The question is which of 9 crystals of space group Fmm2 has a density of states near the Fermi level of 0.947 states/eV per atom, within 0.030 states/eV per atom. The density of states near the Fermi level is calculated with LDA in SIESTA 5.4.2, one candidate at a time. The search can draw on the mean atomic mass, which is known for every candidate:

| candidate | mean atomic mass (u) |
|---|---|
| MnFe2CoB2 | 41.20 |
| Fe2CoNiB2 | 41.82 |
| Fe2CoPtB2 | 64.55 |
| ZnAu2GeSe2S2 | 94.25 |
| ZnCu2PbSe2S2 | 77.72 |
| ZrHfTa2Si2 | 114.63 |
| TaWMo | 153.58 |
| ZrTa2NbSi2 | 100.37 |
| ZrTa2MoSi2 | 100.87 |

For crystals of space group Fmm2, earlier results link a higher mean atomic mass with a lower density of states near the Fermi level in most cases, which indicates where to look next. ZnCu2PbSe2S2 comes first and gives 0.279 states/eV per atom. Since the result falls short of the target, the next choice is MnFe2CoB2, whose mean atomic mass of 41.20 u is lower. It yields 0.926 states/eV per atom. With this result the crystal sought is found, and no further candidates are examined.